The question addressed here is which of 14 crystals that contain zirconium reaches a longitudinal speed of sound of 5.121 km/s, allowing a deviation of 0.070 km/s. Candidates were calculated singly with EAM in LAMMPS 22 Jul 2025. Earlier calculations provide the mean nearest-neighbour distance for every candidate, as given in the following table.

| candidate | structure | mean nearest-neighbour distance (Å) |
|---|---|---|
| ZrTa | Cmmm | 2.970 |
| Zr3Al3NiCu2 | P-62m | 2.596 |
| Zr2FeAu3 | R-3m | 2.817 |
| ZrAg5 | F-43m | 2.839 |
| ZrNi3 | Cu3Au type | 2.627 |
| Zr2Co3Ni | R-3m | 2.581 |
| ZrAu7Pt | Imm2 | 2.870 |
| Zr2FeCu3 | R-3m | 2.594 |
| ZrPt8 | I4/mmm | 2.762 |
| ZrAlFe4 | Pmma | 2.567 |
| Zr2TiAl | P4/mmm | 3.044 |
| MgZr2Ti | P4/mmm | 3.034 |
| ZrTiW12 | Cmmm | 2.731 |
| ZrPd5 | F-43m | 2.746 |

Among crystals that contain zirconium, a larger mean nearest-neighbour distance has in earlier results mostly gone together with a lower longitudinal speed of sound, and the search makes use of this. The value obtained for ZrPt8, the starting candidate, is 3.587 km/s. The next candidate is ZrAlFe4, selected for its smaller mean nearest-neighbour distance of 2.567 Å, since the previous value was too low. Its result is 6.369 km/s. The last two results define a straight line. It reaches the target at a mean nearest-neighbour distance of about 2.654 Å. Among those left, ZrNi3 is closest, at 2.627 Å, and gives 4.904 km/s. Linear estimate from the last two points: target at a mean nearest-neighbour distance of about 2.618 Å. Closest remaining candidate: Zr3Al3NiCu2, at 2.596 Å. Result: 5.158 km/s. Since the value is within the tolerance, this crystal is identified as the one sought, and no further candidates need to be examined.